For ZrHfTi2Si8 (Amm2), the biaxial strain in the (001) plane giving a mean nearest-neighbour distance of 2.482 Å, with a tolerance of 0.004 Å, was searched for. The calculations were carried out at the PBEsol level using the unnamed plane-wave code. For this search, computations are limited to the settings -2, -1, 0, +1 and +2 %.

The first run, at +1 %, gave 2.542 Å. So far the result is too high. It is known that stretching a crystal usually moves its atoms apart. Accordingly, 0 % is chosen as the next setting, and 2.522 Å is obtained. A straight line through the last two runs reaches the target at about −2.0 %. The nearest available setting, −2 %, was used next and gave 2.484 Å. This lies within the tolerance, and the search is ended.